# Determination of the pressure at which TiTaSiC (R3m) attains a prescribed Fermi velocity

For TiTaSiC (R3m), the pressure is sought at which the Fermi velocity equals 4.316 ×10⁵ m/s within a tolerance of 0.007 ×10⁵ m/s. The calculations are done with LDA in VASP. All calculations use crystal structures that had previously been relaxed with PBE. Calculations can be carried out only at the following settings: 0, 1.5, 3, 4.5 and 6 GPa.

At 4.5 GPa, the first calculation yields 4.427 ×10⁵ m/s. The result lies above the target, and one run alone does not indicate the direction of change. A second run at 3 GPa gives 4.392 ×10⁵ m/s. A linear estimate from the last two results places the target at about -0.3 GPa. The closest setting available, 0 GPa, gives 4.319 ×10⁵ m/s. This lies within the tolerance of the target value, and no further runs are needed.